Tuning of TlBr (single layer) toward a target electron affinity by means of the biaxial strain in its plane

The aim is to identify the biaxial strain in its plane for which the electron affinity of TlBr (single layer) equals 2.59 eV to within 0.01 eV. This is addressed by calculations with GPAW 26.7.0 at the PW91 level. The settings accessible to the calculations are restricted to 0, +0.8, +1.6 and +3.2 %.

Starting at +1.6 %, the calculation yields 2.57 eV. As the value is too low and one run gives no indication of the direction to take, the calculation is repeated at 0 %, yielding 2.49 eV. Since the previous step was in the wrong direction, a run on the other side is made at +3.2 %, yielding 2.62 eV. The results for +1.6 % and +3.2 %, two adjacent settings, lie on either side of 2.59 eV, and both lie outside the tolerance. +1.6 % gives the closest value, 2.57 eV. A linear estimate between the two results places the target at about +2.24 %.